**Choosing the strain along [1-100] under uniaxial stress for a target band gap in Al2O3 (R-3c)**

This section looks for the strain along [1-100] under uniaxial stress that brings the band gap of Al2O3 (R-3c) to 6.37 eV within 0.01 eV. Each run is an optB88-vdW calculation in VASP. Before running these calculations, we relaxed all structures with r2SCAN. The settings we are able to run are -1.6, -0.8, 0, +0.8 and +1.6 %, and no others.

We start at −1.6 % and get 6.52 eV. The first run used the setting at one end of the range, and its result was already too high. That leaves only the settings on one side, so the next run uses −0.8 %, which gives 6.50 eV. The direction was right but the step was too small. Going on to 0 %, we get 6.45 eV.

The linear estimate from the last two runs is about +1.28 %. At +1.6 %, the nearest available setting, we get 6.27 eV. Drawing a straight line through the last two results, the target lies near +0.71 %. The nearest available setting, +0.8 %, gives 6.36 eV. That falls within the tolerance, so the search is finished.